### The mean nearest-neighbour distance of crystals of space group C2/m: selecting a candidate with a desired value

The aim here is to identify, among 14 crystals of space group C2/m, a crystal whose mean nearest-neighbour distance equals 2.50 Å within 0.03 Å. Candidates are calculated one after another with PBEsol in VASP. The table below gives the mean atomic mass of every candidate, which is known in advance.

\begin{tabular}{lr}
\hline
candidate & mean atomic mass (u) \\
\hline
Ge5Pb & 95.1 \\
La4LuSc3Si4 & 81.5 \\
La2YCu3O6 & 54.4 \\
TiTa2W & 148.4 \\
Li3In2CoO6 & 33.8 \\
Co2NiPdSi8 & 42.3 \\
Ti2V2CN & 37.3 \\
Zr4Nb3N7 & 53.0 \\
Cu5Au2 & 101.7 \\
NaTlSb2S4 & 74.9 \\
NbMo5N6 & 54.7 \\
Hf4Nb3C7 & 76.9 \\
ZrHfTi2O8 & 41.1 \\
Ca2ScRuO6 & 32.2 \\
\hline
\end{tabular}

For crystals of space group C2/m, earlier results suggest that a higher mean atomic mass usually accompanies a larger mean nearest-neighbour distance, and the candidates are chosen with this in mind. The first calculation, for La2YCu3O6, gives a mean nearest-neighbour distance of 1.94 Å. Being too low, this value points to a crystal with a higher mean atomic mass. Cu5Au2, with 101.7 u, is calculated next and gives 2.55 Å. A straight line through the last two results places the target at a mean atomic mass of about 97.8 u. Of the remaining candidates, Ge5Pb comes closest, with 95.1 u, and gives 2.51 Å. Accordingly, this is the crystal that was looked for, and no further candidates need be examined.